For TaNbAl2S8 (C2), the aim was to find the biaxial strain in the (001) plane at which the density reaches 3.412 g/cm³, to within 0.010 g/cm³. The calculations were made with PBEsol in VASP. Only the settings -3, -1.5, 0, +1.5 and +3 % can be run, and no values in between.

The first run, at +3 %, gave 3.152 g/cm³. It is known that stretching a crystal usually lowers its density. As the value was too low, the next run used 0 %, and the result was 3.288 g/cm³.

A linear estimate based on the last two runs gives about -2.7 %, so I took the nearest available setting, -3 %. It gave 3.405 g/cm³. As this is within the tolerance, no further runs were needed. The search took three runs in total.